Calculations with PBEsol in VASP locate the strain along [001] under uniaxial stress that brings the minimum direct gap of AlInSbP (Pmm2) to 0.264 eV, within 0.006 eV. The runs are restricted to -3, -2, -1 and 0 %.

At −2 % the result is 0.341 eV. To learn which way lowers the value, which is too high, a second run at −1 % follows, with 0.302 eV. A linear estimate places the target at about 0.0 %. The run at the nearest setting, 0 %, yields 0.263 eV. The result matches the target of 0.264 eV within the tolerance, so the search ends after three runs.